**Selecting among crystals of space group Fm-3m by band gap**

Which of 14 crystals of space group Fm-3m has a band gap of 3.878 eV, within 0.200 eV? The band gap is calculated for one candidate at a time with HSE06 in VASP. The crystal structures had been relaxed beforehand with a different method, PBE. The following table gives the known mean atomic mass of each candidate.

```
candidate   mean atomic mass (u)
Na2YAuI6                  109.33
K2CuBiI6                  111.21
Rb2ScInF6                  44.47
Cs2InAuBr6                105.70
Cs2InCuBr6                 92.36
Ba2ScNbO6                  50.85
Cs2InAgBr6                 96.79
Cs2KScH6                   35.59
ScPb2BiO6                  76.43
Rb2SiF6                    34.78
BaSrHf2O6                  67.79
Cs2CuAsCl6                 61.70
Ba3WS6                     78.82
Ba2ZnSeO6                  51.50
```

Among crystals of space group Fm-3m, a higher mean atomic mass has in earlier results mostly gone together with a smaller band gap. The search draws on this tendency.

For Ba3WS6, the first candidate, the calculation yields 0.662 eV. Too low a result points to a crystal with a lower mean atomic mass. The choice is Rb2ScInF6, with 44.47 u. It yields 4.885 eV. Through the two latest results we draw a straight line, which meets the target near a mean atomic mass of 52.66 u. We take Ba2ZnSeO6, with 51.50 u, and obtain 0.773 eV. The last two results define a straight line. It reaches the target at a mean atomic mass of roughly 46.19 u, so Ba2ScNbO6, at 50.85 u, is next. Its value is 4.133 eV. The rule that guided the search, together with the results obtained, points to a mean atomic mass between 50.85 u and 51.50 u. No candidate that remains untried has a mean atomic mass in this range. The search therefore ends here without a result. Of the crystals computed, Ba2ScNbO6 came closest, with 4.133 eV.